Among 9 crystals that contain lanthanum, one with a shear modulus of 68 GPa, within 2 GPa, was sought. Candidates were calculated one after another with r2SCAN+D3(BJ)-ATM, using the unnamed plane-wave code.

Below, each candidate is listed with its formation energy, taken from earlier calculations.

```
candidate,structure,formation energy (eV/atom)
La2YAl3O9,P-3m1,-3.63
La3Te2S,I4/mmm,-2.02
LaTaSi2O8,I-4m2,-3.11
LaGaAu,P6_3/mmc,-0.85
KLaHf2O6,P4/mmm,-3.58
LaTaGe2O8,I-4m2,-2.51
LaLuSc2O6,R3,-3.84
LaSc2BiO6,R3,-3.22
LaTaSiGeO8,I-4m2,-2.82
```

Earlier results for crystals that contain lanthanum showed that those with a higher formation energy mostly had a lower shear modulus, and this guided the choice of candidates.

LaGaAu was calculated first. Its shear modulus was 39 GPa.

The value lay below the target, so La3Te2S, with a lower formation energy (-2.02 eV/atom), followed. It gave 30 GPa.

La3Te2S went against the expected trend, moving away from the target, which showed that more than the formation energy mattered. Since the value fell short of the target, the next candidate was LaSc2BiO6, with a lower formation energy of -3.22 eV/atom. Its result was 68 GPa.

The search ended here, since this was the crystal that had been sought.